We have 10 crystals that contain aluminium and want one with a volume per atom of 10.966 Å³, give or take 0.500 Å³. Each candidate gets its own PBE+D3(BJ) calculation in VASP. The following table gives the known mean atomic mass of each candidate.

| candidate | mean atomic mass (u) |
|---|---|
| AlAuPI (R3m) | 95.46 |
| AlAuO2 (P3m1) | 63.99 |
| AlGa7P8 (P-6m2) | 47.68 |
| AlB6SbN6 (Fmm2) | 21.26 |
| AlB2Sb3 (P3m1) | 68.98 |
| AlBN2 (R3) | 16.45 |
| Al2PBrCl2 (P2/m) | 39.29 |
| AlB5As6 (Amm2) | 44.21 |
| AlBN2 (P-4m2) | 16.45 |
| Al4SeS3 (P-3m1) | 35.38 |

Among crystals that contain aluminium, a higher mean atomic mass mostly goes with a larger volume per atom, according to earlier results. The search uses this to pick its next candidate.

We begin with Al2PBrCl2, which gives 26.235 Å³.

Too high. We turn to AlBN2 (R3), whose mean atomic mass is lower at 16.45 u, and obtain 10.780 Å³.

This crystal fits the target, and the search finishes after two runs.